## Choosing among crystals that contain mercury by their mean nearest-neighbour distances

Problem: find a crystal among 12 crystals that contain mercury with a mean nearest-neighbour distance of 2.4033 Å, within 0.0300 Å. Method: calculate the mean nearest-neighbour distance with SevenNet-l3i5+D3(BJ) in SevenNet, candidate by candidate.

Each candidate's mean atomic mass is already available, as the table shows.

| candidate | structure | mean atomic mass (u) |
|---|---|---|
| Mg3Zn3Hg4Te6S4 | Pm | 98 |
| Mg3HgF8 | Pmmm | 35 |
| Mg2ZnHgSe4 | Cm | 79 |
| ZnHgS2 | R3m | 83 |
| ZnHgTeSe | R3m | 118 |
| HgSbAsO6 | P312 | 55 |
| HgAs2O6 | P-31m | 50 |
| BaHgAsF | P4/nmm | 108 |
| Mg2CdHg2S5 | I-4m2 | 72 |
| HgCdSe2 | P-4m2 | 118 |
| Zn2Hg2SeS3 | Pmm2 | 88 |
| HgTe | zinc blende | 164 |

Among crystals that contain mercury, a higher mean atomic mass mostly goes with a larger mean nearest-neighbour distance, according to earlier results. We use this to choose the next candidate.

Our first choice is HgSbAsO6, and its mean nearest-neighbour distance is 1.9465 Å. To bring the value up, we pick a crystal whose mean atomic mass is higher: BaHgAsF, at 108 u. The result is 2.7534 Å. From a straight line through the two latest results, we expect the target near a mean atomic mass of 85 u. The nearest remaining candidate is ZnHgS2, with 83 u, which gives 2.4102 Å. Since this result lies within the tolerance, this crystal is the one sought.